The question addressed here is at which biaxial strain in the (001) plane the density of TiSi (Pnma) comes to 4.160 g/cm³, allowing a deviation of 0.007 g/cm³. Calculations with PET-MAD-S 1.6, run in UPET 0.3.1, are used to answer it. Calculations in this data set can be run only at 0, +0.75, +1.5 and +2.25 %, and no intermediate settings are available.

The initial run is made at 0 % and gives 4.254 g/cm³.

The value so far was too high, and since stretching a crystal usually lowers its density, the search moved to +0.75 %, which gave 4.206 g/cm³.

Drawing a straight line through the two most recent results puts the target at about +1.47 %. The closest setting that can be used is +1.5 %, which gives 4.159 g/cm³.

This is within the tolerance of the target, so the search ended here after three runs.